A density of 4.204 g/cm³, within 0.100 g/cm³, is sought among 13 crystals that contain selenium. For this purpose, the candidates are calculated individually with GPAW at the r2SCAN level. The mean atomic mass of each candidate is already known and is listed in the following table.

```
candidate    structure  mean atomic mass (u)
Hg4Se3S          P-43m                 133.9
MgZnCdHgSe4         Pm                  89.8
Zn4TeSeS2           Cm                  66.5
Zn2Hg3Te4Se       Imm2                 132.2
LiScSe2       I4_1/amd                  52.5
Cd4TeSeS2           Pm                  90.0
GaInTeSe          Ima2                  97.8
Zn2SeS           P-6m2                  60.4
ZnSe         rock salt                  72.2
MgCdSe2           R-3m                  73.7
ZnCdSe2         P6_3mc                  83.9
Zn2TeSe          P-4m2                  84.3
Al3CuAs2Se2      P-4m2                  56.5
```

Candidates were chosen with reference to earlier results for crystals that contain selenium, which show that a higher mean atomic mass mostly goes with a higher density.

For ZnCdSe2, the first candidate, the density is calculated to be 5.447 g/cm³. A crystal with a lower mean atomic mass is required because the result lies above the target. LiScSe2, with a mean atomic mass of 52.5 u, is calculated next and gives 4.237 g/cm³. This is within the tolerance of the target, 4.204 g/cm³, and this crystal is therefore identified as the one sought. The search ended after two runs.